## Dependence of the strain normal to the plane of NbMoSi2Ge2 (Pm) on biaxial strain in the (001) plane

Using PBE in Quantum ESPRESSO, we search for the biaxial strain in the (001) plane at which NbMoSi2Ge2 (Pm) has a strain normal to the plane of 0.73 %, to within 0.07 %. Calculations are available only at -1.5, -0.75, +0.75 and +1.5 %.

The calculation at +0.75 %, the starting point, gives -0.34 %. It is known that a crystal that is stretched in a plane usually gets thinner across it. As the result was too low, the search moved to -0.75 % and obtained 0.35 %. Drawing a straight line through the last two results gives about -1.58 % for the target. At -1.5 %, the nearest setting available, the result is 0.71 %. This value falls within the tolerance, and no further runs are needed.